# Screening crystals of space group Fmmm by maximum zone-centre phonon frequency without LO shift

This search looked for a maximum zone-centre phonon frequency without LO shift of 243.79 cm⁻¹, within 6.00 cm⁻¹, among 10 crystals of space group Fmmm. The maximum zone-centre phonon frequency without LO shift was computed candidate by candidate with PBE in the unnamed code. The mean nearest-neighbour distance of each candidate was known from earlier calculations and is listed below.

| candidate | mean nearest-neighbour distance (Å) |
|---|---|
| Mn7FeNi8 | 2.511 |
| W5Mo2 | 2.747 |
| W2MoSi6 | 2.607 |
| TaW2 | 2.750 |
| GeSn | 2.729 |
| Ta2Mo3 | 2.728 |
| Rb2Bi3 | 3.389 |
| Nb2W3 | 2.763 |
| Fe3Ni2 | 2.442 |
| ZrTa2 | 2.838 |

The search drew on earlier results for crystals of space group Fmmm, in which a larger mean nearest-neighbour distance mostly coincided with a lower maximum zone-centre phonon frequency without LO shift.

Candidate 1, Rb2Bi3, gave a maximum zone-centre phonon frequency without LO shift of 120.09 cm⁻¹. Below target, so the search moved to a smaller mean nearest-neighbour distance: ZrTa2 (2.838 Å) gave 140.08 cm⁻¹. The result lay below the target. The next candidate, W2MoSi6, had a smaller mean nearest-neighbour distance (2.607 Å) and gave 432.33 cm⁻¹. From the last two points, a straight line gave about 2.756 Å for the mean nearest-neighbour distance at the target. TaW2, with 2.750 Å, was nearest among those left and gave 188.14 cm⁻¹. A straight line through the last two results put the target at a mean nearest-neighbour distance of about 2.717 Å. Of the remaining candidates, Ta2Mo3 came nearest (2.728 Å) and gave 245.31 cm⁻¹. This was the crystal sought, and the search for 243.79 cm⁻¹ ended after five runs.